Screening crystals that contain nitrogen for density

Calculations with CHGNet 0.3.0 in the chgnet package, done one candidate at a time, are used to find which of 10 crystals that contain nitrogen has a density of 11.1 g/cm³ within 0.3 g/cm³. Known values of mean atomic mass for all candidates are listed below.

| candidate | structure | mean atomic mass (u) |
|---|---|---|
| Si3Ge3N8 | Cc | 29.6 |
| ScBN2 | Cm | 20.9 |
| TiTaWN3 | Cm | 75.8 |
| Ti2Ta3WN6 | P3 | 75.5 |
| ScN | P6_3/mmc | 29.5 |
| Zr2N2O | P1 | 45.3 |
| Al3BN4 | P3m1 | 18.5 |
| TcN | NiAs type | 55.5 |
| ZrTiN2 | R-3m | 41.8 |
| ZrWN2 | R-3m | 75.8 |

For crystals that contain nitrogen, earlier results show that the density is mostly higher where the mean atomic mass is higher. This rule guides which candidate comes next.

Starting with TiTaWN3 gives 12.1 g/cm³.

With the result too high, TcN is chosen for its lower mean atomic mass of 55.5 u. It returns 9.5 g/cm³.

Since the result falls short of the target, Ti2Ta3WN6 follows, its mean atomic mass being higher at 75.5 u. The result is 11.3 g/cm³.

With this result, the crystal sought has been found, and the search stops after three runs.